Search for the share of Co replaced by Ni that brings the volume per atom of Ti3Co3Si2Ge (P-6) to 12.76 Å³, within 0.01 Å³, using PBEsol calculations in Quantum ESPRESSO 7.5. We are restricted to 0, 33.3, 66.7 and 100 %. Any other setting cannot be run.

Run 1, at 66.7 %, gives 12.92 Å³. Since the value is too high and one run cannot show the trend, a run at 33.3 % follows. It gives 12.84 Å³.

Not there yet, though the trend is right. The run at 0 % gives 12.75 Å³. This is close enough to 12.76 Å³, so the search ends here, after three runs.